Which of 10 crystals that contain titanium has a formation energy of -0.97 eV/atom, within 0.10 eV/atom? Candidates are calculated one at a time with LDA in the unnamed code. Each candidate's mean nearest-neighbour distance, as obtained in earlier calculations, is given here.

| candidate | mean nearest-neighbour distance (Å) |
|---|---|
| Zr3Ti3C4 (P3m1) | 2.1538 |
| SrCaTi4Sn2O12 (I4/mmm) | 2.0597 |
| ZrTiV2O8 (Imm2) | 1.8829 |
| EuTiO3 (I4/mcm) | 2.0438 |
| HfTiO4 (P-4m2) | 1.9665 |
| Sr2TiMoO6 (I4/m) | 2.0875 |
| Ca2ZrTiO6 (I4/m) | 2.0354 |
| Ti3InN4 (Pm-3m) | 2.1501 |
| CsTiTeSe (Pmm2) | 2.7160 |
| TiTl4SnF12 (P-3m1) | 2.1060 |

For crystals that contain titanium, the formation energy is mostly higher where the mean nearest-neighbour distance is larger, according to earlier results. The next candidate is chosen on this basis.

Sr2TiMoO6 comes first and gives -3.18 eV/atom. To raise the result, Zr3Ti3C4 is tried, with a larger mean nearest-neighbour distance of 2.1538 Å. It gives -0.72 eV/atom. From a straight line through the last two runs, the target lies near a mean nearest-neighbour distance of 2.1471 Å. Ti3InN4 (2.1501 Å) is nearest among the rest and gives -1.35 eV/atom. The search ended without a match. Based on the results so far and the search rule, the wanted crystal should have a mean nearest-neighbour distance between 2.1501 Å and 2.1538 Å, but no untried candidate falls in that range. The closest result was that of Zr3Ti3C4, at -0.72 eV/atom.